### On the pressure required for a specified change in volume per atom in Ta2Al3C4 (P6_3/mmc)

Calculations with PBEsol in VASP are used to find the pressure at which the change in volume per atom of Ta2Al3C4 (P6_3/mmc) matches -2.149 %, with a tolerance of 0.100 %. Runs were possible at 2.5, 5, 7.5 and 10 GPa only, and the discussion below is confined to these settings.

The first calculation, at 10 GPa, gives -4.027 %.
With the initial run placed at the end of the range and its result lying below the target, every remaining candidate setting lies on a single side. Of these, 7.5 GPa is taken next, and it gives -3.097 %.
A linear estimate based on the last two runs places the target near 5.0 GPa. The closest setting that can be used is 5 GPa, and there the result is -2.119 %.
This lies within the tolerance, and the search therefore ends after three runs.

All calculations discussed in this section are summarised below in chronological order.

| pressure (GPa) | change in volume (%) |
|---|---|
| 10 | -4.027 |
| 7.5 | -3.097 |
| 5 | -2.119 |